### Screening crystals of space group C2 by mean nearest-neighbour distance

Goal: find, among 11 crystals of space group C2, a crystal whose mean nearest-neighbour distance is within 0.030 Å of 2.343 Å. The mean nearest-neighbour distance of each candidate is calculated separately with PBEsol in CP2K 2026.2.

Known values of mean atomic mass for all candidates:

| candidate | mean atomic mass (u) |
|---|---|
| Zr2Si3Ge | 56.56 |
| TiGe2O6 | 32.12 |
| GeSnO4 | 42.56 |
| AlGaCu2Te2Se2 | 79.62 |
| GeC3O8 | 19.72 |
| La3YTa2Nb2O16 | 54.56 |
| ScInSi2O7 | 29.81 |
| Zr2Hf3SnO2 | 108.58 |
| Al2In4B2Sb3As5 | 79.67 |
| La2TaNbO8 | 56.64 |
| Cd2SiGeAs2P2 | 67.17 |

Earlier results for crystals of space group C2 show that those with a higher mean atomic mass mostly have a larger mean nearest-neighbour distance. This guides the choice of candidates.

Candidate 1, GeC3O8, yields 1.416 Å. Below target, so the search moves to AlGaCu2Te2Se2, with a higher mean atomic mass (79.62 u), and obtains 2.471 Å. A linear estimate from the last two results points to a mean atomic mass near 72.35 u. The closest remaining candidate is Cd2SiGeAs2P2, at 67.17 u, with 2.388 Å. Joining the last two results by a straight line gives a mean atomic mass of roughly 60.42 u. Among those left, La2TaNbO8 is nearest at 56.64 u. It yields 1.980 Å. Based on the results so far and the search rule, the wanted crystal should have a mean atomic mass between 56.64 u and 67.17 u. None of the untried candidates lies in this range. The closest result was that of Cd2SiGeAs2P2, at 2.388 Å.